# Looking through crystals of four elements for the right formation energy

Target: a formation energy of −0.376 eV/atom, within 0.070 eV/atom, among 9 crystals of four elements. Each candidate is calculated separately with PBE in the unnamed plane-wave code.

The table lists the mean nearest-neighbour distance of each candidate, known from previous calculations.

| candidate | mean nearest-neighbour distance (Å) |
|---|---|
| YScAl2O6 (P4/mmm) | 1.984 |
| Zn6Te2SeS3 (P31m) | 2.426 |
| GaInAg9Bi (P3m1) | 2.929 |
| LaAgSO (I-4m2) | 2.574 |
| ZnHgTeS (P-4m2) | 2.562 |
| NbRuPb2O6 (P4/mmm) | 2.148 |
| Sr2MgBiO6 (Fm-3m) | 2.224 |
| HfGaP2F (P-6m2) | 2.357 |
| LiNb2HO6 (R3) | 1.748 |

The choice leans on earlier results for crystals of four elements, where a larger mean nearest-neighbour distance has mostly meant a higher formation energy.

First candidate: Zn6Te2SeS3. Its formation energy comes out at −0.624 eV/atom. The result is below the target, so the next candidate should have a larger mean nearest-neighbour distance. ZnHgTeS has 2.562 Å and comes out at −0.340 eV/atom. That is the one. Finished after two runs.